Finding a crystal with a wanted maximum zone-centre phonon frequency without LO shift among crystals that contain tantalum

Which of these 12 crystals that contain tantalum reaches a maximum zone-centre phonon frequency without LO shift of 689 cm⁻¹, to within 20 cm⁻¹? To find out, we run PET-OMAD-S calculations in UPET 0.3.1, one crystal after another. Earlier calculations give the mean nearest-neighbour distance of all candidates, collected in the following table.

```
candidate          mean nearest-neighbour distance (Å)
TaNb4C5 (R-3m)                                  2.2201
K2TaVO6 (Fm-3m)                                 2.0699
HfTa3Si4 (Pmmm)                                 2.5922
TaGeSnC (P3m1)                                  2.2182
Ta3Si5C8 (P-4)                                  1.9365
Ta6AlGeC4 (P-6m2)                               2.2812
Hf4Ta5NbSi6 (P3)                                2.6293
TaCu (CsCl type)                                2.6677
TaNbP2 (Imm2)                                   2.5148
TaAlN (P4/nmm)                                  2.3274
TaAlCoRu (P4mm)                                 2.5792
Ta3W2Si2C3 (R3m)                                2.2550
```

The search draws on a trend seen in earlier results for crystals that contain tantalum: a larger mean nearest-neighbour distance mostly comes with a lower maximum zone-centre phonon frequency without LO shift.

First up is Ta3Si5C8. The calculation gives a maximum zone-centre phonon frequency without LO shift of 794 cm⁻¹. We need to come down, so we try K2TaVO6, whose mean nearest-neighbour distance of 2.0699 Å is larger. The calculation gives 865 cm⁻¹. For K2TaVO6, the value went the wrong way despite the rule of thumb. The mean nearest-neighbour distance does not tell the whole story. We need to come down, so we try Ta6AlGeC4, whose mean nearest-neighbour distance of 2.2812 Å is larger. The calculation gives 646 cm⁻¹. The last two results, joined by a straight line, point to a mean nearest-neighbour distance near 2.2397 Å. Running Ta3W2Si2C3, whose mean nearest-neighbour distance of 2.2550 Å is the nearest among those left, gives 688 cm⁻¹. The result lies within the tolerance, which makes this crystal the answer.